The question considered here is at which pressure the c-axis product of resistivity and mean free path of LuAuGe (P6_3mc) reaches 81.2 ×10⁻¹⁶ Ω m², to within 2.0 ×10⁻¹⁶ Ω m². It is answered by calculations with PBEsol in VASP. The available settings are restricted to 0, 4, 8 and 12 GPa, and no intermediate values can be computed.

The first run, at 0 GPa, gives 125.5 ×10⁻¹⁶ Ω m². The next run uses 8 GPa and gives 89.4 ×10⁻¹⁶ Ω m². It was chosen because the first run, at a setting at one end of the range, had given a value that was too high, which left only settings on one side.

The previous step was in the correct direction but insufficient. Continuing to 12 GPa gives 80.6 ×10⁻¹⁶ Ω m². This result agrees with the target of 81.2 ×10⁻¹⁶ Ω m² within the tolerance, and the search ends after three runs.